The question is what pressure brings the lattice parameter c of MgCu2F12 (P-4m2) to 5.89 Å, give or take 0.01 Å. It is settled by PBEsol+D3(BJ) calculations in SIESTA. No setting other than 0, 0.5, 1 and 2 GPa can be run.

The first run, at 0 GPa, gives 6.02 Å. 0.5 GPa is tried next because the value so far is too high and pressure usually shortens the lattice parameters. The result is 5.97 Å. The last two runs, joined by a straight line, point to about 1.30 GPa. The run is made at 1 GPa, the nearest setting, and gives 5.94 Å. Drawing a straight line through the last two results puts the target near 1.83 GPa. At 2 GPa, the nearest available, the value is 5.89 Å. This is close enough, and the search ends.